# Crystals of space group Cm that contain selenium: selection by density

Which of 12 crystals of space group Cm that contain selenium has a density of 7.4 g/cm³, within 0.1 g/cm³? Candidates are calculated one by one with PET-OMat-S+D3(BJ) in UPET. Available beforehand: mean atomic mass for every candidate.

```
candidate      mean atomic mass (u)
AlGaIn2Se6                     80.0
Cd5SnSeS5                      76.7
Zr2Hf2SeS7                     70.2
Sn3Se4S2                       81.8
Bi4AsTe3SeBr                  145.3
HgSnSe2                       119.3
Bi2Sb2TeSe3S2                 109.0
Ga3In3Te2Se4                   93.7
W4Se7S                        110.0
Hg4Te3Se                      158.0
Mg5PbTeSe4S                    67.0
Bi5SbTe8Se                    151.1
```

Earlier results on crystals of space group Cm that contain selenium show a trend: where mean atomic mass is higher, density is mostly higher. Candidates are chosen with this in mind.

Starting with Bi2Sb2TeSe3S2, the density comes out as 6.6 g/cm³. Result too low. Next candidate HgSnSe2, mean atomic mass 119.3 u, higher than before. Result 7.4 g/cm³. This crystal is the one the search was looking for.